Among 11 films that contain strontium, one with a surface energy of 0.34 J/m², to within 0.03 J/m², is sought. Each candidate is calculated in turn with r2SCAN in the unnamed code.

For each candidate, the mean nearest-neighbour distance is known from earlier calculations:

```
candidate,crystal structure,film,mean nearest-neighbour distance (Å)
SrB2C2(101),I4/mcm,8.9 Å,1.7361
SrCaZn4P4(010),C2/m,6.0 Å,2.4887
Sr2HfSnO6(100),I4/m,8.7 Å,2.1058
Sr2ScBiO6(11-20),R-3,11.6 Å,2.1195
SrSi2(001),P4_332,8.1 Å,2.5959
SrAlGaS4(101),P4/nbm,9.2 Å,2.3127
SrW2O6(010),C2/m,4.4 Å,1.8847
SrCaTe2(110),P4/mmm,12.9 Å,3.2148
Sr3Al2O6(101),I4/mmm,11.0 Å,2.0221
SrCaCu2P2(11-20),P-3m1,8.0 Å,2.4716
Sr5TeSe4(100),I4/m,9.9 Å,3.0372
```

The choice among films that contain strontium is guided by earlier results. Within films that contain strontium, a larger mean nearest-neighbour distance mostly comes with a lower surface energy.

1. The first candidate is SrW2O6(010), with a surface energy of 1.09 J/m².
2. The target lies below this value, so Sr5TeSe4(100), at a larger mean nearest-neighbour distance of 3.0372 Å, is calculated next: 0.55 J/m².
3. This is too high, so a crystal with a larger mean nearest-neighbour distance is next: SrCaTe2(110), at 3.2148 Å. It gives 0.33 J/m².

This is the crystal sought. The search took three runs.